We want to find the strain along [110] under uniaxial stress that brings the minimum direct gap of MgAl2O4 (spinel) to 5.318 eV, within 0.009 eV. The minimum direct gap is calculated with LDA, using VASP 6.6.1. The available settings are limited to -1, 0, +1 and +2 %, and no runs are possible between or beyond them.

At 0 %, the first calculation gives 5.497 eV. The result is too high. To see which way to move, a second run is made at +1 %, giving 5.410 eV. A linear estimate from the last two runs puts the target at about +2.1 %. We run the nearest available setting, +2 %, and get 5.322 eV. That is within the accepted range of the target, so the search finishes here.